At which biaxial strain in the (001) plane does the mean nearest-neighbour distance of SrHfO3 (I4/mcm) reach 2.197 Å, within 0.002 Å? We answer this with PBE calculations in CP2K. Keep in mind that runs can be done at 0, +1.5, +3 and +4.5 % and nowhere in between.

We start at 0 % and get 2.189 Å. Because stretching a crystal usually moves its atoms apart, a value that is too low points to +3 %. That run gives 2.209 Å. Draw a straight line through the last two results: it hits the target near +1.2 %. The nearest setting we can use is +1.5 %, and it gives 2.198 Å. The result is within the tolerance, so no more runs are needed. The search took three runs.

The table below lists all runs described above, in the order in which they were made.

| strain (%) | mean nearest-neighbour distance (Å) |
|---|---|
| 0 | 2.189 |
| 3 | 2.209 |
| 1.5 | 2.198 |